### Search among crystals of three elements for a specified Debye temperature

A crystal with a Debye temperature of 180 K, within 10 K, was searched for among 12 crystals of three elements. To this end, the Debye temperature was computed with UPET, using PET-OMat-S, for one candidate at a time. The volume per atom of each candidate, as known from earlier calculations, is listed in the following table.

```
candidate           volume per atom (Å³)
CoPdGe2 (Pmn2_1)                   14.93
AlCoNi2 (R-3m)                     11.59
Hf2Nb2N3 (R3m)                     12.85
MnAl2W (P4/mmm)                    14.52
ZrV2Co2 (I4/mmm)                   14.78
MgZn4S5 (R3m)                      20.77
TaFeO4 (P2_1/c)                    11.52
Ta2NbGe3 (P-3m1)                   18.31
Rb5Cd2As3 (I4/mmm)                 34.81
AuPd5Sn6 (P-3m1)                   21.17
ScTaGa2 (Pmn2_1)                   18.10
HfCrN2 (P3m1)                      12.76
```

For crystals of three elements, earlier results indicate that the Debye temperature is mostly lower when the volume per atom is larger. This relation was applied in selecting the candidates.

For AlCoNi2, the first candidate, the Debye temperature was calculated as 469 K. This result is too high, so a crystal with a larger volume per atom was chosen next: Rb5Cd2As3, whose volume per atom is 34.81 Å³. It gave 160 K. This result is too low, so a crystal with a smaller volume per atom was chosen next: AuPd5Sn6, whose volume per atom is 21.17 Å³. It gave 181 K. This crystal is therefore the one that was sought, and the search was ended.